We want a crystal with a work function of 4.258 eV, to within 0.040 eV, from a list of 9 films with (110) faces that contain bismuth. The calculations, with PBEsol in VASP 6.6.1, go one candidate at a time.

For each of the candidates, the mean nearest-neighbour distance is known from previous calculations:

<table>
<tr><th>candidate</th><th>crystal structure</th><th>film</th><th>mean nearest-neighbour distance (Å)</th></tr>
<tr><td>PbBi(110)</td><td>P4/mmm</td><td>4.9 Å</td><td>3.19</td></tr>
<tr><td>Zn2Pb3Bi5(110)</td><td>–</td><td>12 Å, Zn at the surface</td><td>3.23</td></tr>
<tr><td>Ni2AuBi(110)</td><td>Heusler</td><td>4.4 Å</td><td>2.58</td></tr>
<tr><td>SrPd2BiP(110)</td><td>I4mm</td><td>4.4 Å</td><td>2.52</td></tr>
<tr><td>Ga3Bi2As(110)</td><td>–</td><td>13 Å, As at the surface</td><td>2.61</td></tr>
<tr><td>Na3Bi(110)</td><td>Fm-3m</td><td>8.1 Å</td><td>3.16</td></tr>
<tr><td>InBi(110)</td><td>zinc blende</td><td>7.1 Å</td><td>2.91</td></tr>
<tr><td>GaBi(110)</td><td>zinc blende</td><td>13.4 Å</td><td>2.73</td></tr>
<tr><td>KNa2Bi3(110)</td><td>–</td><td>14 Å, K at the surface</td><td>3.26</td></tr>
</table>

Among films with (110) faces that contain bismuth, a larger mean nearest-neighbour distance has mostly gone together with a smaller work function in earlier results, and the search makes use of this.

We start with PbBi(110). Its work function is 3.550 eV.

The result is below the target. Turning to a crystal with a smaller mean nearest-neighbour distance, we pick InBi(110) (2.91 Å) and get 4.242 eV.

That result lies within the tolerance, which makes this crystal the one being sought. The search ends after two runs.